Using PBE+D3(BJ) in GPAW, we searched for the strain along [100] under uniaxial stress that brings the minimum direct gap of In2SeS (Pm) to 0.553 eV, with a tolerance of 0.010 eV. Only the settings -3, -2, -1 and 0 % were available for runs, and no values between them have been computed.

At 0 %, the first calculation returned 0.515 eV. After the first run, made at an extreme of the range, came out too low, the direction of the search was fixed, and the following run at -1 % produced 0.576 eV. With the neighbouring settings -1 % and 0 % bracketing the target of 0.553 eV but neither result within the tolerance, the search concluded without success. Of the two, -1 % came nearest, at 0.576 eV. Linear interpolation between them gives an estimate of about -0.6 %.